Calculations with PBE in VASP are used to find the biaxial strain in the (001) plane at which the volume per atom of Li2AlGaO4 (C2/m) matches 8.85 Å³, with a tolerance of 0.02 Å³. Runs were possible at -1, 0, +1 and +2 % only, and the discussion below is confined to these settings.

As a starting point, the calculation at 0 % gives 8.73 Å³. At +1 %, the calculation gives 8.85 Å³. This setting was selected because the preceding value was too low and because stretching a crystal usually gives it more volume. The deviation from the target is within the tolerance. The search is accordingly complete after two runs.